### Finding the strain along [100] under uniaxial stress at which KLaSn2O6 (P4/mmm) reaches a given band gap

For KLaSn2O6 (P4/mmm), a band gap of 1.32 eV is wanted, with a tolerance of 0.02 eV. The strain along [100] under uniaxial stress is changed from run to run, and the band gap is calculated each time with PBEsol in VASP. Runs are restricted to a fixed set of settings, namely -2.4, -1.2, 0, +1.2 and +2.4 %.

The search is started at 0 %, where 1.46 eV is obtained. This value is too high. From a single run it cannot be told in which direction to go, so a second run is made at -1.2 %. It gives 1.53 eV. By a linear estimate through the last two points, about +2.4 % would be needed. The run is therefore made at +2.4 %, the nearest available setting, and gives 1.28 eV. The target lies between the results at 0 % and +2.4 %, so the next run is made at +1.2 %, between the two. It gives 1.37 eV. Settings +1.2 % and +2.4 % are neighbours, and their results enclose the target, 1.32 eV. Neither of them is close enough, so the search ends without a match. The best result, 1.28 eV, is given by +2.4 %. By linear interpolation, the target would be reached at about +1.9 %.